Using the unnamed code and HSE06, the mean nearest-neighbour distance of 9 crystals of space group I4/m is calculated one candidate at a time until a value of 2.4890 Å within 0.0200 Å is found. Known values of mean atomic mass for all candidates are given in the following table.

```
candidate,mean atomic mass (u)
Hf5Se4,134.26
Ba4PbO5,83.65
Ni4W,83.72
Sr4CaO5,47.06
Zr5Se4,85.78
Ti5Se4,61.69
ScTaPb2O6,73.63
CrPd4,95.54
Ca2TiPtO6,41.91
```

Earlier results for crystals of space group I4/m show that those with a higher mean atomic mass mostly have a larger mean nearest-neighbour distance. For crystals of space group I4/m, this is used to guide the choice.

The search starts with Zr5Se4, which gives 2.7593 Å. A lower mean atomic mass is sought because the last value is too high. The candidate Ti5Se4 (61.69 u) is taken and gives 2.5831 Å. A straight-line estimate through the last two results gives a mean atomic mass of about 48.82 u. The nearest remaining candidate, Sr4CaO5 at 47.06 u, yields 2.4910 Å. The target is met by Sr4CaO5, at 2.4910 Å, after three runs.